Task: find the pressure at which the density of ZrTa7C8 (P2/m) reaches 13.902 g/cm³, within 0.020 g/cm³. Calculations use PET-OMAD-S in UPET. The search is confined to 0, 2.5, 5 and 7.5 GPa, since runs are possible at these settings only.

Run 1 at 0 GPa: 13.570 g/cm³. Status: the value is too low. It is known that pressure raises the density. Setting 5 GPa lies on the side this indicates, and its result is 13.794 g/cm³. Fitting a straight line to the last two results puts the target near 7.4 GPa. A run at 7.5 GPa, the nearest available setting, yields 13.902 g/cm³. That meets the target of 13.902 g/cm³ within the set tolerance, so no further runs are needed.